## How to screen crystals of space group Pmm2 for a target band gap

In this example, the question is which of 9 crystals of space group Pmm2 has a band gap of 1.61 eV, within 0.06 eV. We calculate the band gap for one candidate at a time, using optB86b-vdW in VASP 6.6.1. Before these calculations, the crystal structures had been relaxed with rVV10.

To guide the choice, the table below gives the known mean atomic mass for every candidate.

```
candidate   mean atomic mass (u)
NbSn2BiO6                  63.53
GaB3P2N2                   24.01
Ba2NbBiO6                  67.25
Mo3SnTe8                  118.95
WMo3Te8                   124.37
Ca2NbBiO6                  47.80
PtMo3Te8                  125.31
TiReMo2Te8                120.56
Sr2NbBiO6                  57.31
```

What do earlier results for crystals of space group Pmm2 tell us? Mostly, a higher mean atomic mass goes together with a smaller band gap, and we will let this guide the choice.

To start, we calculate Ba2NbBiO6 and obtain 1.43 eV.

Because the result is too low, we choose NbSn2BiO6, whose mean atomic mass of 63.53 u is lower. Its result is 1.62 eV.

This crystal matches the target, which ends the search after two runs.